At which biaxial strain in the (001) plane does the density of NbMn2Al (Heusler) reach 7.016 g/cm³, within 0.008 g/cm³? I answer this with PBE calculations in GPAW 26.7.0. Runs are possible at -0.5, 0, +0.5 and +1 %, and at no settings outside this list.

Starting at 0 %, I get 7.073 g/cm³.

So far the result has been too high. Stretching a crystal usually lowers its density, which is why I chose +1 % for the next run. The result was 6.998 g/cm³.

Since the target falls between the values at 0 % and +1 %, I try +0.5 % next and get 7.036 g/cm³.

The search ends without a match. The target of 7.016 g/cm³ lies between the results for +0.5 % and +1 %, two neighbouring settings, but neither result is within the tolerance. The closest is +1 %, with 6.998 g/cm³. A straight line between the two results reaches the target at about +0.76 %.

The table below lists every run described above, in the order I made them.

| strain (%) | density (g/cm³) |
|---|---|
| 0 | 7.073 |
| 1 | 6.998 |
| 0.5 | 7.036 |